Among 13 crystals that contain zinc, the aim is a band gap of 0.8 eV within 0.1 eV. Candidates are calculated one after another with HSE06@PBE in GPAW 26.7.0. With PBE, the crystal structures had been relaxed prior to the calculations reported here.

The following table lists the known mean atomic mass of every candidate.

```
candidate,mean atomic mass (u)
Zn3TeSeS (P3m1),72
Zn4Te2SeS (P3m1),78
Ba2ZnBi2 (Ibam),152
ZnO (Pm-3n),41
YZnAsO (P4/nmm),61
MgZn3Te4 (Cm),91
MgZn6CdS8 (P-42m),49
Zn2SiO4 (I-42d),32
ZnTl2Br4 (P2_1),113
ZnCdPt2F12 (P-1),50
Zn2CdTe2Se (P3m1),96
ZnHg2S3 (C2),94
Zn3WPb3Sb2O14 (P321),64
```

Earlier results for crystals that contain zinc show that those with a higher mean atomic mass mostly have a smaller band gap. This guides the choice of candidates.

Starting with MgZn6CdS8, the calculation gives 3.0 eV. Since the result is too high, the next candidate has a higher mean atomic mass. Zn2CdTe2Se, with 96 u, gives 0.8 eV. With this crystal found, the search is complete after two runs.